The question is at which pressure the volume per atom of HfPbSO2 (P4/mmm) reaches 16.380 Å³, within 0.060 Å³. I approached it with PBE calculations in CP2K. It should be said that the calculations are restricted to 0, 2.5, 5, 7.5 and 10 GPa.

At 0 GPa, the calculation gives 17.629 Å³. At this point the result is too high. It is known that pressure lowers the volume per atom, so the search moves to 2.5 GPa. This gives 17.258 Å³. Linearly, the target would be reached at about 8.4 GPa. The nearest setting available is 7.5 GPa, and it yields 16.628 Å³. A straight line through the last two runs reaches the target at about 9.5 GPa. The nearest available setting is 10 GPa, which gave 16.355 Å³. This meets the target within the tolerance. The search is complete after four runs.